### Films that contain zinc screened for a target ionisation energy

There are 10 films that contain zinc to choose from. We look for one with an ionisation energy of 6.715 eV, within 0.100 eV. The ionisation energy is calculated with HSE06@PBE in GPAW, one candidate at a time. These calculations start from structures relaxed with PBEsol. The band gap of each candidate was calculated earlier. The next table gives these values.

```
candidate         crystal structure                     film  band gap (eV)
ZnCl2(010)                   Pna2_1                   11.7 Å          5.165
Zn3Te2Se(11-20)                P3m1                    8.4 Å          2.613
Zn2SeS(11-20)                   R3m                    3.9 Å          3.713
Zn3Te2S(11-20)                 P3m1                    8.3 Å          2.706
MgZn2SnO4(010)                    –  11 Å, Sn at the surface          2.946
Zn3CdO4(11-20)                 P3m1                    4.9 Å          2.883
Zn2TeSe(11-20)                 P3m1                    8.3 Å          2.792
LaZnAgAs2(11-20)               P3m1                    6.4 Å          0.967
Zn2AsI(11-20)                  P3m1                    4.2 Å          3.455
NaZnF3(001)                    Pnma                   10.8 Å          6.184
```

The choice is guided by earlier results for films that contain zinc. In those, the band gap and the ionisation energy mostly increase together. A larger band gap therefore points to a higher ionisation energy.

LaZnAgAs2(11-20) is calculated first. Its ionisation energy is 4.097 eV. Too low. We move to a larger band gap and choose Zn2AsI(11-20) (3.455 eV). The result is 6.213 eV. The last two results give a linear estimate. The target should lie at a band gap of about 4.045 eV. Among those left, Zn2SeS(11-20) is closest at 3.713 eV. It yields 6.683 eV. The tolerance is met. We have found the crystal we were looking for.